At what biaxial strain in the (001) plane does the strain normal to the plane of Cd2SeS (I2_12_12_1) reach 2.670 %, within 0.300 %? Calculations with PET-OMat-S in UPET were used to find out. Bear in mind that we can only look at -2, -1, +1 and +2 %, since those are the settings for which runs can be done here.

The first run, at +2 %, gives -2.764 %. The value so far is too low. Since a crystal that is stretched in a plane usually gets thinner across it, the next setting to try is -1 %, which gives 1.406 %.

A straight line through the last two runs reaches the target at about -1.9 %. The nearest available setting is -2 %, which gives 2.755 %. The search is finished: the result lies within the tolerance, reached in three runs.